### Determination of the share of Nb replaced by Ti at which TaNb3O8 (Pmmm) attains a target lattice parameter b

The share of Nb replaced by Ti at which the lattice parameter b of TaNb3O8 (Pmmm) reaches 6.831 Å, within 0.020 Å, was sought by calculations at the MACE-MPA-0 level with MACE 0.3.16. The accessible settings are restricted to 0, 33.3, 66.7 and 100 %, and no runs are possible at any other value.

A first calculation was made at 33.3 %, yielding 6.935 Å. With the value above the target and only one run available, a second point was required. At 100 %, 6.665 Å was obtained.

According to a straight line through the last two runs, the target lies at about 59 %. The closest setting available, 66.7 %, gave 6.829 Å. This lies within the tolerance, and the search is ended.